**The band gap of crystals of space group Immm and the search for a wanted value**

Which of 9 crystals of space group Immm has a band gap of 3.341 eV, within 0.090 eV? Calculations with G0W0@PBE in VASP answer this, one candidate at a time. All structures had first been relaxed with PBE, and the present calculations were carried out on these relaxed structures.

The table below lists the mean atomic mass, already known, for each of the candidates.

| candidate | mean atomic mass (u) |
|---|---|
| Zr3GeO8 | 39.52 |
| Al2BN3 | 17.80 |
| SiGe3O8 | 31.16 |
| YIn2N3 | 60.09 |
| LiC | 9.48 |
| NaO | 19.49 |
| Al2GaN3 | 27.62 |
| Al2InN3 | 35.13 |
| Si3GeO8 | 23.74 |

Earlier results for crystals of space group Immm show that those with a higher mean atomic mass mostly have a smaller band gap. This guides the choice among the candidates.

1. A first calculation, for NaO, gives 5.035 eV.
2. The value is above the target, and the next candidate is therefore Al2InN3, whose mean atomic mass of 35.13 u is higher. Its result is 3.392 eV.

The value lies within the tolerance, so this is the crystal the search was meant to find.